The aim is to identify which of 12 crystals of space group R3 has a density of 4.8 g/cm³ within 0.2 g/cm³. Candidates are calculated one after another with LDA in CP2K.

The mean atomic mass of each candidate is already known and is listed in the following table.

\begin{tabular}{lr}
\hline
candidate & mean atomic mass (u) \\
\hline
Sc2SnPbO6 & 51.18 \\
ScAl2GaO6 & 26.46 \\
Sc2GaInO6 & 37.04 \\
Mg5ZnSe6 & 55.06 \\
CdCo2SnO6 & 44.50 \\
LaYScAlO6 & 39.57 \\
CdBiO3 & 73.88 \\
Si13C & 26.94 \\
Si7Ge & 33.65 \\
Mg2TiSnO6 & 31.12 \\
TiZn2SnO6 & 39.33 \\
ScAlBi2O6 & 58.59 \\
\hline
\end{tabular}

In earlier results for crystals of space group R3, the density is mostly higher when the mean atomic mass is higher. The selection of candidates is based on this. For CdCo2SnO6, the first candidate, the calculated density is 7.2 g/cm³. This result is above the target, so a crystal with a lower mean atomic mass is taken next: ScAl2GaO6, whose mean atomic mass is 26.46 u. It gives 4.7 g/cm³. The target is thereby met within the tolerance, and this crystal is taken as the one looked for.